# Search over biaxial strain in the (001) plane for a target mean nearest-neighbour distance in Al10Co3PtRh (Pm)

We run the unnamed code with PBEsol at several values of the biaxial strain in the (001) plane until the mean nearest-neighbour distance of Al10Co3PtRh (Pm) lies within 0.0004 Å of 2.4432 Å. The setup permits runs at 0, +0.75, +1.5 and +2.25 %. No intermediate or further settings enter the calculation.

The first run, at 0 %, gives 2.4387 Å.

The current value is too low. Since stretching a crystal usually moves its atoms apart, the search moves to +0.75 %, which gives 2.4432 Å.

This is close enough to the target of 2.4432 Å, and the protocol ends after two runs.